The aim here is to find the shear strain between [1-100] and [11-20] at which the minimum direct gap of In2O3 (R-3c) reaches 1.090 eV within 0.005 eV, using LDA calculations in FLEUR. The crystal structures used here had been relaxed beforehand with HSE06. Runs are available at 0, +2.25, +4.5 and +6.75 % and at no other settings, which means the setting in question can only be one of these.

At 0 %, the first value obtained is 1.158 eV.

The first run sat at one end of the available settings, and its value came out too high. That left settings on one side only, so the search moved to +2.25 %, which gave 1.125 eV.

Drawing a straight line through the two most recent points puts the target at roughly +4.6 %, and the run at +4.5 %, the nearest available setting, yields 1.092 eV.

That is close enough to 1.090 eV to fall within the tolerance, and no further runs were needed.